For WSeS (single layer), the strain along the line at right angles to a shortest lattice vector under uniaxial stress was sought at which the electron affinity equals 3.691 eV, within 0.009 eV. The answer was obtained from PBEsol calculations in GPAW. Runs can only be carried out at the following settings: 0, +1, +2 and +3 %.

First, a run at +3 % was made, giving 3.873 eV. Since the first run already used an extreme setting and its value came out too high, the search could only continue in one direction. The next run was made at +2 %, which gave 3.806 eV. A straight line through the last two results gives about +0.3 % for the target. The nearest available setting is 0 %, which gave 3.689 eV. The tolerance is met by this value, so the search was concluded.

All runs described above are listed below in the order in which they were made.

| strain (%) | electron affinity (eV) |
|---|---|
| 3 | 3.873 |
| 2 | 3.806 |
| 0 | 3.689 |